Among 13 crystals that contain nitrogen, the aim was to find one with an effective hole mass of 0.58 mₑ, within 0.02 mₑ. Each candidate was calculated separately with r2SCAN+rVV10 in VASP. For the geometry, structures that had previously been relaxed with r2SCAN were used. The following table gives the band gap of the candidates, which had been calculated earlier.

| candidate | band gap (eV) |
|---|---|
| YSc6InN8 (C2/m) | 0.78 |
| YAl4N5 (I4/mmm) | 1.15 |
| YSc2AlN4 (Cm) | 0.80 |
| YAl2In2N5 (I-4m2) | 1.27 |
| ScAl2In2N5 (I-4m2) | 1.48 |
| AlB4N5 (R3m) | 3.43 |
| Al4As2PN (Cm) | 0.38 |
| Sc6Al3Ga2InN12 (P-1) | 1.65 |
| YSc2In2N5 (Cmcm) | 1.26 |
| B6P5N (Cm) | 1.42 |
| Sc5Al3N8 (R-3m) | 0.80 |
| ZnSiN2 (Pna2_1) | 3.86 |
| Al2B4P5N (C222) | 0.62 |

Among crystals that contain nitrogen, a larger band gap had mostly come with a larger effective hole mass in earlier results, so this trend was followed when picking candidates.

For the first candidate, Sc5Al3N8, the effective hole mass was 0.45 mₑ.

To bring the value up, a candidate with a larger band gap was needed. The choice was YAl2In2N5, at 1.27 eV, and its result was 0.77 mₑ.

A linear estimate based on the last two results gave a band gap of about 0.99 eV. The closest remaining candidate, YAl4N5 at 1.15 eV, gave 0.33 mₑ.

This was too low, so a crystal with a larger band gap was chosen next: YSc2In2N5, whose band gap was 1.26 eV. It gave 0.58 mₑ.

Since this was close enough to 0.58 mₑ, this crystal was the one looked for and the search ended after four runs.